Biaxial strain in its plane required for a target film height in CrGeTe3 (single layer)

This memo describes a search for the biaxial strain in its plane at which CrGeTe3 (single layer) has a film height of 3.308 Å, within 0.007 Å. Each run is a calculation with PBE in VASP 6.6.1. Calculations can be run only at the following settings: 0, +1, +2 and +4 %.

Starting at 0 %, the calculation gives 3.449 Å.

The starting setting sat at the edge of what is available, and the value it produced is too high. That leaves only settings on one side. Running +1 % next gives 3.412 Å.

A linear estimate from the last two runs puts the target at about +3.8 %. We run the nearest available setting, +4 %, and get 3.309 Å.

This is within the tolerance, so the search ends here after three runs.